This section seeks the share of Zn replaced by Hg for which ZnS (zinc blende) attains a longitudinal speed of sound of 4.6 km/s, allowing a deviation of 0.1 km/s. The longitudinal speed of sound is calculated with PBEsol using VASP. Runs were possible at 0, 25, 50, 75 and 100 % only, and the discussion below is confined to these settings.

The first calculation, at 0 %, gives 5.5 km/s. An extreme setting was chosen for the first run, and the result exceeds the target. Consequently the search is confined to one side of the range. The next run, at 50 %, returns 4.0 km/s.

Drawing a straight line through the two most recent results, the target would be met at approximately 30 %. The calculation is therefore made at 25 %, the nearest available setting, and gives 4.6 km/s. This meets the target: at 25 %, the value is 4.6 km/s, after three runs in total.